# A target mean nearest-neighbour distance among crystals that contain nickel

The aim is a mean nearest-neighbour distance of 2.4996 Å, within 0.0020 Å, among 9 crystals that contain nickel. Each candidate gets its own EAM calculation in LAMMPS 22 Jul 2025.

Already available for every candidate is the mean atomic mass, listed here.

| candidate | mean atomic mass (u) |
|---|---|
| AlNi (P6/mmm) | 43 |
| AlCoNi6 (P4/mmm) | 55 |
| Fe3CoNiPt (Amm2) | 80 |
| CoNi2Pt (C2/m) | 93 |
| Fe2Ni3Pd2Pt (Pmm2) | 87 |
| FeNi (Pmm2) | 57 |
| Fe2Co2NiPd (P3m1) | 66 |
| AlNi3 (P-6m2) | 51 |
| NiAu2Pd2Pt3 (Fmm2) | 156 |

For crystals that contain nickel, past results show a higher mean atomic mass usually together with a larger mean nearest-neighbour distance. Candidates are picked accordingly.

Fe2Co2NiPd is calculated first and gives 2.5194 Å. Too high. Next is FeNi, which has a lower mean atomic mass (57 u), giving 2.5000 Å. Close enough to 2.4996 Å. This crystal is the one, found after two runs.